Tuning the in-plane stress of ZrHf2Ti2N5 (I4/mmm) by biaxial strain in the (001) plane

At what biaxial strain in the (001) plane is the in-plane stress of ZrHf2Ti2N5 (I4/mmm) equal to -5.372 GPa, within 1.000 GPa? We answer with PBEsol runs in VASP 6.6.1. The search is restricted to -1.5, -0.75, +0.75 and +1.5 %, since no other settings can be run.

A first run at -1.5 % yields -11.411 GPa. Because more stretching needs more tensile stress, a result that is too low calls for +0.75 % next. It gives 4.870 GPa. Drawing a straight line through the last two points puts the target near -0.67 %. We run the nearest setting, -0.75 %, and get -5.415 GPa. This lies within the tolerance, so the search ends after three runs.